# Selecting among crystals of three elements by their band gaps

This search targets a band gap of 1.28 eV (within 0.20 eV) among 10 crystals of three elements. I calculate candidates one by one with rSCAN in VASP 6.6.1. Before these calculations, I relaxed the crystal structures with a different method, PBE.

Below, the candidates are listed with their mean atomic mass, which is already known.

```
candidate                  mean atomic mass (u)
FeCoPt2 (Cmmm)                            126.2
NaScO2 (I4_1/amd)                          25.0
MnAlGa2 (Heusler)                          55.3
RbSb2S4 (P-1)                              65.3
ZrPtSi (half-Heusler)                     104.8
Pt8Si5Ge3 (Pm)                            119.9
Ta5NbC6 (P-6)                              89.1
ScAlP2 (R3m)                               33.5
ZnCdSe2 (Pmc2_1)                           83.9
CaHfO3 (cubic perovskite)                  53.3
```

Among crystals of three elements, a higher mean atomic mass has mostly gone with a smaller band gap in earlier results, and I rely on this to choose among the candidates.

For the first candidate, NaScO2, the calculation gives 4.01 eV.

With the result above the target, I move to ZnCdSe2, whose mean atomic mass of 83.9 u is higher. The calculation gives 1.21 eV.

This crystal matches the target of 1.28 eV within the tolerance, so it is the one I was looking for. The search took two runs.